# A survey of crystals that contain zirconium in search of a wanted density of states at the Fermi level

The question here is which of 11 crystals that contain zirconium has a density of states at the Fermi level of 0.54 states/eV per atom, within 0.05 states/eV per atom. The density of states at the Fermi level is calculated with PBE in the unnamed plane-wave code, one candidate at a time. The table below lists the mean nearest-neighbour distance of each candidate, taken from earlier calculations.

| candidate | mean nearest-neighbour distance (Å) |
|---|---|
| ZrZn2 (cubic Laves) | 2.765 |
| Ca2ZrNbO6 (I4/m) | 2.127 |
| ZrTi2N3 (Immm) | 2.140 |
| Ba2ZrMnO6 (P4/mmm) | 2.159 |
| LuZrAu3Pt (Cm) | 2.863 |
| ZrSiSnC (P3m1) | 2.298 |
| Cs2ZrI2F4 (P4/mmm) | 2.702 |
| Cs2ZrBr2F4 (P4/mmm) | 2.630 |
| Cs2ZrCl2F4 (P4/mmm) | 2.560 |
| Sr2ZrRuO6 (I4/m) | 2.136 |
| ZrTi2 (I4/mmm) | 2.900 |

In earlier results for crystals that contain zirconium, the mean nearest-neighbour distance and the density of states at the Fermi level mostly rise together, those with a larger mean nearest-neighbour distance having a higher density of states at the Fermi level. We follow this trend in choosing.

The search opens with Cs2ZrBr2F4, whose density of states at the Fermi level is 0.43 states/eV per atom. Being below the target, this points to a larger mean nearest-neighbour distance, so we try Cs2ZrI2F4 at 2.702 Å. It yields 0.51 states/eV per atom. This is the crystal we wanted, and the search ended after two runs.